This search looks for the biaxial strain in the (0001) plane that gives In4Sb2AsP (R3m) a mean nearest-neighbour distance of 2.643 Å, within 0.001 Å. All runs use PBEsol in VASP 6.6.1. The available settings are -1, 0, +1 and +2 %. No others can be run.

First setting +2 %. The value comes out as 2.671 Å. Current value: too high. Since stretching a crystal usually moves its atoms apart, the search moves toward 0 %. The run at 0 % gives 2.653 Å. Drawing a straight line through the two latest runs points to about -1.1 %. So the next run is at -1 %, which gives 2.644 Å. This is close enough. The search is complete after three runs.

All runs are listed below in the order they were made.

```
strain (%)  mean nearest-neighbour distance (Å)
2                                         2.671
0                                         2.653
-1                                        2.644
```